This section looks for the share of Sb replaced by Bi at which Sb2Te3 (R-3m) has a lattice parameter b of 4.466 Å. A deviation of 0.005 Å is allowed. The calculations use rVV10 in the unnamed code. Results can be computed for 0, 25, 50, 75 and 100 %, but not for any other setting.

The search begins at 50 %. Here the result is 4.439 Å. This is too low. One result is not enough to tell which way to change the setting. I therefore tried 0 %, which gives 4.392 Å. A straight line through the last two runs reaches the target at about 79 %. The nearest available setting is 75 %. It gives 4.465 Å. This is within the tolerance. The search is complete.